Locating the share of As replaced by P at which AlAs (zinc blende) attains a target lattice parameter a

We determine the share of As replaced by P at which the lattice parameter a of AlAs (zinc blende) reaches 5.5112 Å to within 0.0100 Å, using PBEsol calculations in GPAW. No settings other than 0, 16.7, 66.7, 83.3 and 100 % were included in the calculations.

At 16.7 %, the first run returns 5.6489 Å.

This exceeds the target, and a single run does not indicate the direction of change, so a second run is performed at 0 %, giving 5.6848 Å.

A straight line through the last two runs reaches the target at approximately 81 %. The nearest available setting, 83.3 %, gives 5.5097 Å.

Agreement with 5.5112 Å is thus achieved within the tolerance, concluding the search after three runs.

All calculations are summarised in the following table, in chronological order.

| share replaced (%) | a (Å) |
|---|---|
| 16.7 | 5.6489 |
| 0 | 5.6848 |
| 83.3 | 5.5097 |